Share of Zn replaced by Mg needed for a chosen band gap in ZnSiN2 (R-3m)

At which share of Zn replaced by Mg does the band gap of ZnSiN2 (R-3m) reach 2.615 eV, within 0.090 eV? We answer this with PBEsol calculations in SIESTA. All crystal structures had been relaxed with PBE before these calculations. The available settings are 0, 25, 50, 75 and 100 %. No other settings can be run.

A first calculation at 100 % returns 4.038 eV. The first run used an end setting and gave a value that was too high. Only settings on one side remain. The next is 75 %, which gives 2.635 eV. That is close enough to 2.615 eV. The search stops after two runs.